This section searches for the strain along [001] under uniaxial stress that brings the uniaxial stress of NaNO2 (Imm2) to 0.62 GPa, to within 0.10 GPa, using BLYP+D3(BJ) calculations in SIESTA. Calculations can be run only at the settings -1.6, -0.8, +0.8 and +1.6 %, so the answer has to be taken from among these values.

The search starts at +1.6 %, with a result of 1.17 GPa. It is known that more stretching needs more tensile stress. As the value obtained so far is too high, the search moves to −0.8 %, and the result there is −0.65 GPa. A linear estimate from the last two results places the target near +0.87 %, so the next run is at +0.8 %, the closest setting. It gives 0.59 GPa. The result lies within the tolerance, and the search stops here.